The question is this. At which biaxial strain in the (0001) plane does the band gap of Hf3Se2S4 (P-3m1) reach 0.847 eV, within 0.010 eV? Calculations with optB88-vdW in CP2K will answer it. The crystal structures had been relaxed beforehand with PBE+D3(BJ). Calculations are available only at the following settings: 0, +0.5, +1 and +1.5 %.

At 0 %, the starting point, the value is 0.635 eV.

The value from the first run is too low. That run used the outermost setting, so nothing lies further in that direction. We therefore turn to +1 %, and obtain 0.776 eV.

The last two runs define a straight line. It meets the target at roughly +1.50 %. The closest setting available is +1.5 %, with a result of 0.843 eV.

The target of 0.847 eV is thus met. The search required three runs.